**The formation energy of crystals that contain yttrium and the search for a target value**

This section describes a search among 11 crystals that contain yttrium for a formation energy of -1.799 eV/atom, allowing 0.100 eV/atom. Candidates are calculated one at a time with RPA@r2SCAN in VASP. The crystal structures used here had been relaxed beforehand with r2SCAN. The mean atomic mass of each candidate is already known and is listed in the table below.

```
candidate  structure  mean atomic mass (u)
Y2O3            R-3c                    45
Y2TaN3O         Immm                    60
YP         CsCl type                    60
YAs        CsCl type                    82
YAuO2           R-3m                    79
YScCO         P6_3mc                    40
LiYRhSb        F-43m                    80
NaYO2           R-3m                    36
YAl3O6            R3                    27
YTe          WC type                   108
YBi        CsCl type                   149
```

For crystals that contain yttrium, earlier results indicate that the formation energy is mostly higher where the mean atomic mass is higher. The choice of candidates follows this trend.

We begin with Y2O3, whose formation energy comes out at -3.873 eV/atom. Since the value is too low, we choose YTe, which has a higher mean atomic mass of 108 u. The calculation yields -1.525 eV/atom. We are above the target, so a crystal with a lower mean atomic mass comes next. For YAs, with 82 u, the value is -1.200 eV/atom. With YAs the value moves away from the target, which shows that the mean atomic mass is not the only factor. We carry on with the search. We are above the target, so a crystal with a lower mean atomic mass comes next. For Y2TaN3O, with 60 u, the value is -1.865 eV/atom. This value lies within the tolerance of the target, so this crystal is the one we were looking for.